The volume per atom of CoIr2Ru2 (R3m) should come to 13.55 Å³, within 0.02 Å³. The question is which strain along [0001] under uniaxial stress achieves this, and PBEsol calculations in VASP settle it. The calculations could be run only at 0, +1.5, +3 and +4.5 %.

We start at 0 %. The result is 13.15 Å³.

The value stands too low at this point. Because stretching a crystal usually gives it more volume, the right move is clear. The search goes to +3 %. There it finds 13.41 Å³.

A straight line through the last two runs reaches the target at about +4.6 %. The nearest available setting is +4.5 %, which gives 13.56 Å³.

This meets the target closely enough, and the search ends.